# Which thickness of a film with (11-20) faces gives BN (wurtzite) the surface energy we want?

For BN (wurtzite), which thickness of a film with (11-20) faces gives a surface energy of 2.455 J/m², within 0.010 J/m²? I find out by running PBE calculations in Quantum ESPRESSO. Keep in mind that the calculations cover just 3.8, 6.4, 8.9 and 11.5 Å. Values in between were not computed.

I start at 6.4 Å and get 2.192 J/m².

I am below the target and do not yet know in which direction to go. At 3.8 Å I get 2.449 J/m².

The result lies within the tolerance, so I am done after two runs.